The lattice parameter b of SiAsCl (Ima2) depends on the pressure. Which pressure gives 9.282 Å, within 0.020 Å? PBE+D3(BJ) calculations in CP2K are used to find out. Runs are available only at 0, 0.5, 1 and 1.5 GPa.

Run 1 at 0 GPa gives 9.405 Å. Current value: too high. It is known that pressure usually shortens the lattice parameters. That points to 1 GPa, which gives 9.142 Å.

A straight line through the last two runs reaches the target at about 0.47 GPa. The nearest setting available is 0.5 GPa. It gives 9.271 Å. That is close enough to 9.282 Å. Search done after three runs.